### Matching a required band gap within films that contain gallium

Which of 9 films that contain gallium has a band gap of 2.2 eV, within 0.1 eV? We calculate the band gap one candidate at a time with PBEsol in VASP.

Below, each candidate is given with its mean nearest-neighbour distance from prior calculations.

| candidate | crystal structure | film | mean nearest-neighbour distance (Å) |
|---|---|---|---|
| Ga2BiSb(110) | – | 9 Å, Sb at the surface | 2.6835 |
| ScAlGaN3(010) | Imm2 | 8.7 Å | 2.0710 |
| Al2GaInP4(010) | Cm | 5.9 Å | 2.3616 |
| GaIn2SbAs2(11-20) | P3m1 | 4.3 Å | 2.5436 |
| GaInP2(110) | I-42d | 6.0 Å | 2.3790 |
| GaIn2Sb3(100) | I-4m2 | 6.8 Å | 2.7437 |
| Ga5Sb3As2(100) | – | 14 Å, As at the surface | 2.6652 |
| GaAlN2(100) | Pca2_1 | 13.6 Å | 1.8634 |
| Ga5As3P2(11-20) | R3m | 7.9 Å | 2.3826 |

Prior data on films that contain gallium link a larger mean nearest-neighbour distance with a smaller band gap in most cases. This relation directs the search.

For GaInP2(110), the first candidate, the band gap comes out as 0.5 eV.

To raise the result, the search moves to a smaller mean nearest-neighbour distance with GaAlN2(100) (1.8634 Å), which gives 2.2 eV.

This crystal meets the target of 2.2 eV within the tolerance, so the search stops here.